**Locating the pressure at which MgZn2O3 (Imm2) attains a prescribed band gap**

The question here is at which pressure the band gap of MgZn2O3 (Imm2) reaches 1.771 eV, within 0.010 eV, and calculations with PBE+D3 in GPAW are used to answer it. Before these calculations were made, the structures had been relaxed with a different method, r2SCAN. At our disposal are runs at the settings 0, 5, 10, 15 and 20 GPa and at no others, and it is within this set that the answer has to be found.

The first run, at 0 GPa, gives 1.513 eV. The search began at an end of the available settings, where the result proved too low. With every remaining option on the opposite side, the natural next step was 10 GPa, and it produced 1.653 eV. A straight line through the last two runs reaches the target at about 18.4 GPa. The nearest available setting is 20 GPa, which gives 1.772 eV. The result falls within the tolerance of the target, and the search is complete after three runs.

The runs described above are collected in the following table in the order in which they were carried out.

| pressure (GPa) | band gap (eV) |
|---|---|
| 0 | 1.513 |
| 10 | 1.653 |
| 20 | 1.772 |